**Search over biaxial strain in the (0001) plane for a target maximum zone-centre phonon frequency without LO shift in In6SbAs2P3 (P31m)**

The question was at which biaxial strain in the (0001) plane the maximum zone-centre phonon frequency without LO shift of In6SbAs2P3 (P31m) reaches 298 cm⁻¹, within 1 cm⁻¹. We answered it with PET-MAD-S 1.6 calculations in UPET. Calculations could be set up at -2, -1, 0, +1 and +2 % and at no other settings.

We started at 0 %, which gave 304 cm⁻¹. Because the value was too high and one run gave no direction, we made a second run at +1 %. It came out at 299 cm⁻¹. It lay within the tolerance, and the search stopped there.